We want the mean nearest-neighbour distance of SrCaO2 (R-3m) to come to 2.437 Å, within 0.002 Å, and ask which biaxial strain in the (0001) plane achieves this. The answer comes from rigid-ion Morse calculations in LAMMPS. Only the settings -2, -1, 0, +1 and +2 % are open to calculation, and no values in between can be tried.

Starting at 0 %, we find 2.451 Å.

So far the value is too high. Physics gives a clear hint here: stretching a crystal usually moves its atoms apart. Following that hint, we move to -2 % and obtain 2.433 Å.

Since -2 % and 0 % bracket the target, the next run is at -1 %, between the two. The result is 2.442 Å.

Here the search cannot succeed. The target of 2.437 Å falls between the results for the adjacent settings -2 % and -1 %, and neither is within the tolerance. The nearer result belongs to -2 % and is 2.433 Å. A straight-line estimate puts the target at about -1.6 %.